This section finds the biaxial strain in the (0001) plane at which the mean nearest-neighbour distance of BeTe (wurtzite) comes to 2.436 Å, within 0.002 Å, using calculations with PBE in ABINIT. Calculations are available only at -1.5, -0.75, 0, +0.75 and +1.5 %.

The calculation at 0 %, the first in the series, gives 2.450 Å. So far the value is too high. It is known that stretching a crystal usually moves its atoms apart, and this points to -0.75 % as the next setting. The calculation there gives 2.437 Å. The target is reached within the tolerance, and the search finishes here.